At which pressure does the volume per atom of TiC (rock salt) reach 10.09 Å³, within 0.01 Å³? Calculations with r2SCAN in VASP 6.6.1 answer this. Calculations can be done for 0, 2, 4 and 8 GPa and for no other setting.

We start at 4 GPa. The result is 10.02 Å³. So far the result is too low. Since pressure lowers the volume per atom, the next run uses 2 GPa. The result is 10.09 Å³. The tolerance is met, so the search ends. It took two runs in total.